### Locating a crystal with a specified minimum direct gap among crystals that contain lithium

This search aimed to find, among 12 crystals that contain lithium, one whose minimum direct gap came within 0.200 eV of 3.354 eV. Each candidate was calculated in turn with HSEsol using the unnamed code. These calculations were based on structures that had earlier been relaxed with PBEsol. The table below gives the mean atomic mass of every candidate, which was known beforehand.

| candidate | mean atomic mass (u) |
|---|---|
| LiLaNb2O7 (I-4m2) | 40.3 |
| Na2LiCuSe2 (P-6m2) | 45.7 |
| Li3NbS4 (P-43m) | 30.2 |
| LiAsP3HO10 (C2) | 21.0 |
| Li2AuCl3 (P-3m1) | 52.9 |
| Li2LuInO4 (I-4m2) | 46.0 |
| Li2YInO4 (I-4m2) | 35.2 |
| Li3SbO4 (I4/mmm) | 25.8 |
| LiCoO2 (R-3m) | 24.5 |
| Li2H6SeSO10 (P1) | 14.5 |
| Na2Li2AsBr (R3m) | 35.8 |
| Na2LiCuS2 (P-6m2) | 30.1 |

Earlier results for crystals that contain lithium showed that those with a higher mean atomic mass mostly had a smaller minimum direct gap, and this guided the choice of candidates.

The calculation for Li3NbS4, the first candidate, gave 4.055 eV.

The result was too high. A candidate with a higher mean atomic mass was therefore chosen, Li2YInO4 at 35.2 u, and it gave 4.565 eV.

For Li2YInO4 the result went the wrong way, which showed that the mean atomic mass alone did not determine the outcome. The search was nevertheless continued. As the result lay above the target, Na2LiCuSe2 was taken next for its higher mean atomic mass of 45.7 u, and it gave 1.466 eV.

A linear estimate from the last two results put the target near a mean atomic mass of 39.3 u. The closest remaining candidate was LiLaNb2O7 (40.3 u), which gave 3.287 eV.

This crystal met the target within the tolerance, which concluded the search after four runs.